One of 14 elemental crystals is wanted with an elastic constant C44 of 161.3 GPa, within 10.0 GPa. Candidates are calculated one at a time with revTPSS, using VASP. What earlier calculations tell us about the mean nearest-neighbour distance of the candidates is summarised in this table.

```
candidate  structure  mean nearest-neighbour distance (Å)
Au               fcc                                2.889
Ti               fcc                                2.882
Y                fcc                                3.553
Fe               bcc                                2.423
La               fcc                                3.657
Rh               fcc                                2.684
Cu               fcc                                2.511
C            diamond                                1.542
W                bcc                                2.721
Au               bcc                                2.810
Si           diamond                                2.355
Mo               bcc                                2.724
Ir               fcc                                2.710
Ni               fcc                                2.447
```

For elemental crystals, previous calculations show that those with a larger mean nearest-neighbour distance usually have a lower elastic constant C44, and the search makes use of this trend.

To start with, Ir is calculated and gives 293.1 GPa.

That is too high, so the next candidate should have a larger mean nearest-neighbour distance: Au (fcc), with 2.889 Å. It gives 45.3 GPa.

A linear estimate places the target at a mean nearest-neighbour distance of around 2.805 Å, so the next candidate is Au (bcc), whose mean nearest-neighbour distance is 2.810 Å. It gives 80.1 GPa.

Being too low, the result points towards a smaller mean nearest-neighbour distance, so W is tried next. Its mean nearest-neighbour distance is 2.721 Å, and it yields 161.0 GPa.

That falls inside the tolerance, so this is the crystal the search set out to find.